The question addressed here is which of 12 crystals that contain germanium reaches a maximum zone-centre phonon frequency without LO shift of 829.0 cm⁻¹, allowing a deviation of 30.0 cm⁻¹. Candidates were calculated singly with LDA in the unnamed plane-wave code.

The following table lists the bulk modulus of each candidate, taken from earlier calculations.

<table>
<tr><th>candidate</th><th>bulk modulus (GPa)</th></tr>
<tr><td>CoNiPd2Ge4 (Pm)</td><td>165.60</td></tr>
<tr><td>WSiGe2O8 (Cmm2)</td><td>216.30</td></tr>
<tr><td>TaGeC2 (P6_3mc)</td><td>188.35</td></tr>
<tr><td>WSiGe2O8 (C2/m)</td><td>253.68</td></tr>
<tr><td>Zn2Ge (antifluorite)</td><td>79.82</td></tr>
<tr><td>SiGe (zinc blende)</td><td>84.66</td></tr>
<tr><td>Si7Ge3 (Cm)</td><td>89.60</td></tr>
<tr><td>Si3Ge (P-4m2)</td><td>90.74</td></tr>
<tr><td>SiGeSn2 (Pmm2)</td><td>59.14</td></tr>
<tr><td>Si3GeC2 (I-4m2)</td><td>150.24</td></tr>
<tr><td>Mg8SiGe2Sn (I4/mmm)</td><td>54.23</td></tr>
<tr><td>CuGeAs (half-Heusler)</td><td>104.09</td></tr>
</table>

Within crystals that contain germanium, the bulk modulus and the maximum zone-centre phonon frequency without LO shift have mostly risen together in earlier results, those with a higher bulk modulus having a higher maximum zone-centre phonon frequency without LO shift. The next candidate is chosen accordingly.

The first candidate is Zn2Ge, whose maximum zone-centre phonon frequency without LO shift comes out as 174.2 cm⁻¹. The next candidate is WSiGe2O8 (C2/m), selected for its higher bulk modulus of 253.68 GPa, since the previous value was too low. Its result is 813.7 cm⁻¹. This crystal meets the target within the tolerance and is the one sought.